# Controlling the band gap of AlAs (zinc blende) through the pressure

To locate the pressure giving a band gap of 1.89 eV (within 0.01 eV) for AlAs (zinc blende), a series of G0W0@PBE calculations was run in VASP. These calculations were performed on structures previously relaxed with PBEsol. The grid of settings comprised 0, 2, 4 and 8 GPa only.

At 0 GPa, the initial calculation yielded 2.02 eV.

Since the result from the extreme setting used first was too high, all remaining candidates lay on one side of it. The run with 2 GPa followed and yielded 1.98 eV.

From the last two points, a linear estimate put the target at roughly 6.5 GPa. The closest setting, 8 GPa, was used next and gave 1.89 eV.

This lay close enough to the target of 1.89 eV, and the search stopped after three runs.